This memo reports a search among 13 crystals of space group Pmmm for one with a density of 9.69 g/cm³, to within 0.30 g/cm³. Candidates are calculated one after another with PBEsol using SIESTA 5.4.2. Already available for all candidates is the mean atomic mass, shown below.

```
candidate  mean atomic mass (u)
CoCu2Pt                    95.3
TiNbSiGe                   60.4
Sc3AlN4                    27.2
Ti3MoSi4                   44.0
TiVGe2                     61.0
CoNiPdPt                  104.8
NiCu8Pt3                   96.0
Ti3TaSi4                   54.6
TiTaW2                    149.1
TiNbGe2                    71.5
ZrHf3O8                    62.9
Ti2ZnSi                    47.3
TaW3Si8                    79.8
```

As earlier results for crystals of space group Pmmm show, a higher mean atomic mass usually means a higher density. Candidates are chosen with this in mind.

1. The first candidate is CoNiPdPt, and its density comes out as 13.63 g/cm³.
2. Next, TiNbGe2, picked for its lower mean atomic mass of 71.5 u because the last value was too high. It returns 7.34 g/cm³.
3. Drawing a straight line through the last two points places the target near a mean atomic mass of 83.9 u. TaW3Si8 (79.8 u) is nearest among those left and gives 9.68 g/cm³.

The crystal meets the requirement, so no further candidates are checked. Total: three runs.